**Searching among crystals of space group P6_3/mmc that contain cobalt for a target density**

The question in this section is which of 12 crystals of space group P6_3/mmc that contain cobalt has a density of 9.105 g/cm³, to within 0.200 g/cm³. The density was calculated one candidate at a time with SevenNet-0 in SevenNet. For each candidate, the known mean atomic mass is shown in the table below.

```
candidate  mean atomic mass (u)
Co3Ru                     69.47
NbCo2                     70.26
CoPd3                     94.55
Al5Co2                    36.11
MnCoGe                    62.17
In3Co                    100.85
Ti2GaCo3                  57.04
CoSi                      43.51
MnCoSn                    77.53
Co2Si                     48.65
Co                        58.93
Co3Mo                     68.19
```

Earlier results for crystals of space group P6_3/mmc that contain cobalt show that those with a higher mean atomic mass mostly have a higher density, and this was used to guide the choice of candidates.

First, Ti2GaCo3 was calculated, and the result is 7.315 g/cm³. As this is too low, a crystal with a higher mean atomic mass was needed, and NbCo2, at 70.26 u, gives 9.105 g/cm³. The result is within the tolerance of the target, which means this is the crystal being looked for. The search took two runs.